We looked for the share of Ge replaced by Si at which Ge (diamond) has a longitudinal speed of sound of 7.177 km/s, to within 0.200 km/s, using PBE in VASP. Only the settings 25, 62.5, 87.5 and 100 % were available for the runs.

A first run was made at 87.5 % and gave 7.874 km/s. Too high. With only one point the direction was unclear, so we ran a second calculation at 25 %, which gave 5.517 km/s. Drawing a straight line through the last two results put the target near 69 %. The closest setting we could use was 62.5 %. It gave 6.698 km/s. Results for 62.5 % and 87.5 %, two neighbouring settings, enclosed the target of 7.177 km/s. Both lay outside the tolerance, so the search stopped without a match. Of the two, 62.5 % was closer with 6.698 km/s, and a linear estimate put the target at about 73 %.